## Maximum zone-centre phonon frequency without LO shift across crystals with the rock-salt structure: finding a crystal with a set value

Using VASP and PBE, the maximum zone-centre phonon frequency without LO shift of 8 crystals with the rock-salt structure is calculated candidate by candidate until one reaches 253.94 cm⁻¹ within 10.00 cm⁻¹. For each candidate, the bulk modulus from earlier calculations is listed here.

| candidate | bulk modulus (GPa) |
|---|---|
| CaS | 57.5 |
| ErS | 68.3 |
| CsF | 21.3 |
| PbSb | 42.4 |
| ZrN | 251.2 |
| MgO | 152.4 |
| InN | 159.3 |
| TlI | 13.5 |

Here we rely on earlier results for crystals with the rock-salt structure, in which a higher bulk modulus mostly goes together with a higher maximum zone-centre phonon frequency without LO shift.

Starting with CsF, the calculation gives a maximum zone-centre phonon frequency without LO shift of 102.90 cm⁻¹. As the value falls short of the target, the next candidate should have a higher bulk modulus. This is ErS, at 68.3 GPa, which gives 242.12 cm⁻¹. To bring the value up, the next candidate has a higher bulk modulus: InN (159.3 GPa). It returns 250.99 cm⁻¹. So InN is the answer, with 250.99 cm⁻¹, found after three runs.